Among 11 crystals of space group R3m that contain arsenic, one is to be found whose band gap equals 0.40 eV within a tolerance of 0.03 eV. The candidates are calculated one after another, with PBE+D4 in CP2K.

The following values of the mean nearest-neighbour distance are available from earlier calculations.

```
candidate	mean nearest-neighbour distance (Å)
SrAg4SbAs	2.821
GaIn6Sb2As5	2.644
Al2SbAs	2.517
Al3Ga4As6P	2.435
In2SbAs	2.704
In2AsP	2.585
AlGa2InAs4	2.480
B2SbAs	2.117
In5As4P	2.624
AlGa4As3P2	2.395
GaBAs2	2.179
```

Earlier results for crystals of space group R3m that contain arsenic show a tendency for a larger mean nearest-neighbour distance to go with a smaller band gap, and this tendency guides the search.

The first candidate is Al3Ga4As6P, and its band gap is found to be 0.76 eV.

A value above the target calls for a crystal with a larger mean nearest-neighbour distance. The choice falls on GaIn6Sb2As5 (2.644 Å), which yields 0.00 eV.

A straight line through the last two results puts the target at a mean nearest-neighbour distance of about 2.534 Å. Of the remaining candidates, Al2SbAs comes nearest (2.517 Å), and it gives 0.52 eV.

From a linear estimate based on the last two results, the target should be met at a mean nearest-neighbour distance near 2.546 Å. The closest candidate left is In2AsP, with 2.585 Å, for which 0.00 eV is obtained.

On the basis of the results obtained and the rule used to guide the search, the required crystal is expected to have a mean nearest-neighbour distance between 2.517 Å and 2.585 Å. None of the candidates not yet calculated falls within this interval. The closest value found is that of Al2SbAs, 0.52 eV, and the search is therefore ended after four runs.